Goal: find, among 11 crystals of space group R-3m, a crystal whose longitudinal speed of sound is 3.26 km/s give or take 0.20 km/s. Method: PET-OMAD-S, code: UPET 0.3.1, one crystal per run. Earlier calculations give the volume per atom for each candidate, as listed below.

| candidate | volume per atom (Å³) |
|---|---|
| Hf4TaC5 | 11.936 |
| Bi4Te3 | 33.575 |
| YAlN2 | 11.237 |
| Sr2BrN | 23.743 |
| Ti2Ta2VC5 | 10.078 |
| LaCuO2 | 18.006 |
| Mg2HfB6 | 9.593 |
| RbLuSe2 | 28.710 |
| IrPb | 19.356 |
| NaInS2 | 20.771 |
| SiC | 10.864 |

Earlier results tell us that for crystals of space group R-3m, the longitudinal speed of sound is mostly lower when the volume per atom is larger. That guides the choice here. We start with NaInS2, which gives 4.64 km/s. Above target, so we go to RbLuSe2, whose volume per atom is larger at 28.710 Å³. Result: 3.42 km/s. This is close enough to the target of 3.26 km/s, and the search ends with this crystal after two runs.